### Finding the pressure that gives CuS (P4_2/mmc) a chosen lattice parameter a

Here we search for the pressure that brings the lattice parameter a of CuS (P4_2/mmc) to 3.5026 Å, to within 0.0200 Å. Each trial is a calculation with PBE in VASP. Only 0, 5, 10 and 20 GPa are available as settings for the runs, and any answer must be chosen from among them.

Our first calculation, at 20 GPa, yields 3.1734 Å. With a value that is too low, we can use what physics tells us to pick the next setting. In this case pressure usually shortens the lattice parameters, which points toward 10 GPa, and that setting gives 3.3088 Å. Using a straight line through the last two points, we estimate that the target lies at about -4.3 GPa. The run at 0 GPa, the nearest available setting, yields 3.4981 Å. This is close enough to 3.5026 Å to count as a match, so no further runs are needed. In total we made three runs.